Calculations with PBE in PySCF were used to find the strain along [110] under uniaxial stress that brings the minimum direct gap of PbTiO3 (P4mm) to 2.79 eV within 0.01 eV. Within this data set, the setting takes the values -1.5, -0.75, 0, +0.75 and +1.5 % only.

The search starts at 0 %, with a result of 2.84 eV. The result lies above the target. A second run at +1.5 %, needed to establish the direction, gives 2.90 eV.

Drawing a straight line through the last two points places the target at about −1.25 %. The run at −1.5 %, the nearest available setting, gives 2.79 eV. This is within the tolerance, and the search ends after three runs.